Which of 12 crystals of space group P-3m1 has a maximum zone-centre phonon frequency without LO shift of 956.41 cm⁻¹, to within 30.00 cm⁻¹? To answer this, the maximum zone-centre phonon frequency without LO shift is calculated candidate by candidate with PBE, using VASP 6.6.1.

The following table lists the mean nearest-neighbour distance of each candidate, as known from earlier calculations.

```
candidate  mean nearest-neighbour distance (Å)
Au2Ge2Te5                               2.9158
ScGa2InS6                               2.4862
CeCuSnH                                 2.1915
Li2SnN2                                 2.1125
MgZn2N2                                 2.1041
ScAl2InO6                               1.9418
HfTi2C3                                 2.2109
KTlBr2                                  3.3672
CaZn2N2                                 2.1886
SrZn2N2                                 2.2569
K3Cr2CuO8                               1.9377
GaInCu2O4                               1.9271
```

For crystals of space group P-3m1, earlier results indicate that a larger mean nearest-neighbour distance mostly comes with a lower maximum zone-centre phonon frequency without LO shift, so the next candidate is picked accordingly.

The calculation for Li2SnN2, the first candidate, yields 557.42 cm⁻¹. The result is below the target, so we continue with K3Cr2CuO8, a candidate with a smaller mean nearest-neighbour distance (1.9377 Å), and obtain 947.82 cm⁻¹. The crystal therefore matches the target within the tolerance and is the one the search was looking for.